**Selection of a crystal from crystals that contain indium by its elastic constant C33**

The question is which of 13 crystals that contain indium has an elastic constant C33 of 85 GPa, within 8 GPa. The elastic constant C33 is calculated with PBE in VASP 6.6.1, one candidate at a time.

Earlier calculations give the formation energy for every candidate. The table lists them.

```
candidate,formation energy (eV/atom)
AlInAs2 (P3m1),-0.330
Al2InAsP2 (P3m1),-0.424
YInN2 (P4/nmm),-0.722
ScInO3 (R3c),-2.519
Al4GaInSb6 (P3m1),-0.144
AlInP2 (R3m),-0.402
GaIn3S6 (R3),-0.499
LuInN2 (P4/mmm),-0.771
Ga2InSb3 (P6_3mc),-0.116
ScInN2 (P4/nmm),-0.772
ScGaInN3 (P-3m1),-0.497
AlGaIn2O6 (P-6m2),-1.987
Al2In3SbAs4 (R3m),-0.246
```

Earlier results for crystals that contain indium show a trend. Those with a higher formation energy mostly have a lower elastic constant C33. This guides the choice of candidates. The first candidate is Al2In3SbAs4. Its elastic constant C33 comes out as 102 GPa. The last result is too high. A crystal with a higher formation energy is next. This is Ga2InSb3, with a formation energy of −0.116 eV/atom. It gives 89 GPa. This crystal is the one sought. The search ends after two runs.